This section describes a search for the shear strain between [110] and [001] that brings the minimum direct gap of Ca3PCl3 (Pm-3m) to 1.52 eV, within a tolerance of 0.01 eV. All runs used LDA in FLEUR. All structures were taken from an earlier relaxation with PBEsol. Only the settings 0, +1.2, +2.4 and +3.6 % are accessible in these calculations.

A first run at 0 % gives 1.55 eV. Because the first run was made at an extreme setting and its value came out too high, the search can move in one direction only. With +1.2 %, the result is 1.51 eV.

The result falls within the tolerance, which completes the search after two runs. By interpolation between the runs, the exact value of 1.52 eV corresponds to about +0.90 %.